Finding a crystal with a wanted minimum direct gap among sheets that contain zirconium

The aim is to find, among 10 sheets that contain zirconium, one with a minimum direct gap of 0.402 eV (tolerance 0.040 eV). Each candidate is calculated in turn with rev-vdW-DF2 in VASP 6.6.1. From earlier calculations, the candidates have the following mean nearest-neighbour distances:

| candidate | form | mean nearest-neighbour distance (Å) |
|---|---|---|
| ZrS3 | single layer | 2.35 |
| ZrHf4S10 | 2 layers | 2.54 |
| ZrSO | single layer | 2.28 |
| ZrSe2 | 4 layers | 2.70 |
| ZrSe3 | single layer | 2.57 |
| ZrSeS | 4 layers | 2.61 |
| ZrSn2S6 | single layer | 2.57 |
| ZrI2 | 2 layers | 2.93 |
| ZrSn2Se3S3 | single layer | 2.61 |
| Zr2Se3S | 3 layers | 2.63 |

For sheets that contain zirconium, earlier results mostly pair a larger mean nearest-neighbour distance with a smaller minimum direct gap, and this guides the search.

Starting with ZrSe2, the minimum direct gap comes out as 1.021 eV. Above the target, hence ZrI2 next, whose mean nearest-neighbour distance of 2.93 Å is larger. Result: 0.402 eV. The result is within tolerance, so this is the crystal sought, and the search ends after two runs.